Density of crystals that contain mercury: search for a target value

Target: a density of 5.78 g/cm³, within 0.10 g/cm³. Candidates: 10 crystals that contain mercury. Method: r2SCAN in VASP, one candidate per run. Known values of the mean atomic mass for all candidates are given in the following table.

```json
[
  {"candidate": "Cd4Hg2SeS5 (P3m1)", "mean atomic mass (u)": 90.84},
  {"candidate": "Hg6TeSe3S2 (P3m1)", "mean atomic mass (u)": 136.01},
  {"candidate": "La2Hg3Pt3 (Amm2)", "mean atomic mass (u)": 183.10},
  {"candidate": "Hg2TeS (R3m)", "mean atomic mass (u)": 140.21},
  {"candidate": "HgPbSe2 (P-4m2)", "mean atomic mass (u)": 141.43},
  {"candidate": "Na2HgSnSe3S (Cm)", "mean atomic mass (u)": 79.28},
  {"candidate": "Ba2HgB2O6 (R-3m)", "mean atomic mass (u)": 53.90},
  {"candidate": "ZnCd2Hg3Te3S3 (Cm)", "mean atomic mass (u)": 114.25},
  {"candidate": "Li5Hg (P-6m2)", "mean atomic mass (u)": 39.22},
  {"candidate": "Cu2HgPbS4 (I-42m)", "mean atomic mass (u)": 82.89}
]
```

Earlier results for crystals that contain mercury show that those with a higher mean atomic mass mostly have a higher density. This guides the choice of candidates.

The search starts with Li5Hg, which gives 3.14 g/cm³. The result falls short of the target. The next candidate has a higher mean atomic mass: Na2HgSnSe3S (79.28 u), which gives 4.82 g/cm³. A linear estimate from the last two results gives a mean atomic mass of roughly 102.17 u. The closest remaining candidate is Cd4Hg2SeS5 (90.84 u), with a result of 5.74 g/cm³. This is the required crystal. The search is complete after three runs.